Search over biaxial strain in the (0001) plane for a specified density of MgZnSe2 (R-3m)

The question is at which biaxial strain in the (0001) plane the density of MgZnSe2 (R-3m) reaches 5.10 g/cm³, within 0.01 g/cm³. Calculations with PBE in VASP are used to answer it. The accessible settings are limited to -1, 0, +1 and +2 %, and the answer is therefore confined to these values.

Starting at −1 %, the calculation yielded 5.17 g/cm³.
The present result is too high, and because stretching a crystal usually lowers its density, the appropriate side of the range is clear. The next run, at +1 %, returned 5.03 g/cm³.
A linear estimate from the last two results places the target near 0.0 %. The run at 0 %, the closest setting available, gave 5.10 g/cm³.
The result agrees with the target of 5.10 g/cm³ within the tolerance, so no further runs are needed. The search took three runs.